Our target is a band gap of 2.970 eV for AlGa2N3 (P3m1), within 0.010 eV, and the setting to vary is the strain along [0001] under uniaxial stress. Each run is an r2SCAN calculation in GPAW. Each structure had first been relaxed with PBEsol, a separate method from that used for the calculations themselves. The choice is limited, as the calculations can be carried out only at 0, +0.8, +1.6 and +2.4 %.

A first calculation at +1.6 % comes out at 2.826 eV. Too low, then. Since one result says nothing about the direction of change, a further run follows at +2.4 %, producing 2.746 eV. A linear estimate from the last two runs points to roughly +0.16 %, so the next run is at 0 %, the nearest available, giving 2.969 eV. This falls within the tolerance of the target, and the search ends after three runs.